We screen 11 crystals with the half-Heusler structure for a density of 7.035 g/cm³, with a tolerance of 0.300 g/cm³. Each calculation uses MACE-MPA-0 in MACE and treats a single candidate. The mean atomic mass is already known for every candidate, as listed below.

```
candidate,mean atomic mass (u)
LiZnAs,49.08
NiReGe,105.84
KAgO,54.32
TiNiSn,75.09
LiZnN,28.78
NiReBi,151.29
YPtSn,134.23
LiZnP,34.43
YPdSn,104.68
IrMoSi,105.42
SrICl,83.32
```

Among crystals with the half-Heusler structure, those with a higher mean atomic mass mostly have a higher density, according to earlier results. The search uses this trend.

We start with LiZnAs, which gives 4.557 g/cm³.

The result is too low. We therefore pick a crystal with a higher mean atomic mass: TiNiSn, at 75.09 u. It gives 7.107 g/cm³.

This lies within the tolerance, so this crystal is the one looked for.